**Selecting among sheets that contain niobium by work function**

Which of the 9 sheets that contain niobium has a work function of 5.59 eV? A result within 0.05 eV is accepted, and the work function is obtained for each candidate separately from PBE+D3(BJ) calculations in the unnamed plane-wave code. Earlier calculations give the mean nearest-neighbour distance of the candidates, which is tabulated below.

```json
[
  {"candidate": "ScNb2InSe4S4", "form": "single layer", "mean nearest-neighbour distance (Å)": 2.505},
  {"candidate": "NbWMo2S8", "form": "single layer", "mean nearest-neighbour distance (Å)": 2.408},
  {"candidate": "NbFeSe4", "form": "single layer", "mean nearest-neighbour distance (Å)": 2.441},
  {"candidate": "NbSeS", "form": "2 layers", "mean nearest-neighbour distance (Å)": 2.511},
  {"candidate": "NbO2", "form": "2 layers", "mean nearest-neighbour distance (Å)": 2.077},
  {"candidate": "NbMoSe4", "form": "single layer", "mean nearest-neighbour distance (Å)": 2.553},
  {"candidate": "NbWTe4", "form": "single layer", "mean nearest-neighbour distance (Å)": 2.743},
  {"candidate": "NbMoS4", "form": "2 layers", "mean nearest-neighbour distance (Å)": 2.418},
  {"candidate": "ZrHf2Nb2S10", "form": "2 layers", "mean nearest-neighbour distance (Å)": 2.502}
]
```

Earlier results for sheets that contain niobium show a tendency for a larger mean nearest-neighbour distance to go with a smaller work function, and this tendency guides the search.

1. The first candidate chosen is NbMoS4. Its work function is calculated as 6.05 eV.
2. Since the result exceeds the target, the next candidate should have a larger mean nearest-neighbour distance. NbMoSe4 is chosen (2.553 Å), and 5.44 eV is obtained.
3. Drawing a straight line through the two most recent results places the target near a mean nearest-neighbour distance of 2.520 Å. The candidate closest to this is NbSeS (2.511 Å), which yields 5.82 eV.

On the basis of the results obtained and the rule used to guide the search, the required crystal is expected to have a mean nearest-neighbour distance between 2.511 Å and 2.553 Å. None of the candidates not yet calculated falls within this interval. The closest value found is that of NbMoSe4, 5.44 eV, and the search is therefore ended after three runs.